Setting the minimum optical phonon frequency of C (diamond) by biaxial strain in the (111) plane

This search uses PBE in CP2K to find out at which biaxial strain in the (111) plane the minimum optical phonon frequency of C (diamond) comes to 1274.1 cm⁻¹, within 3.0 cm⁻¹. The available settings are limited to -1, -0.5, +0.5 and +1 %.

First up is −0.5 %, giving 1303.8 cm⁻¹. This is too high, and the right direction is not yet known. At −1 %, the second run gives 1306.4 cm⁻¹.

The last step went the wrong way, so the next run is at +1 %, on the other side. It gives 1267.5 cm⁻¹. A linear estimate from the last two runs points to about +0.66 %. The closest setting we can use is +0.5 %, and it gives 1284.3 cm⁻¹. The target of 1274.1 cm⁻¹ lies between what +0.5 % and +1 % give, and those two are neighbours, so no setting remains to try. Neither result is within tolerance. The best available is +1 % with 1267.5 cm⁻¹, and linear interpolation suggests about +0.80 %.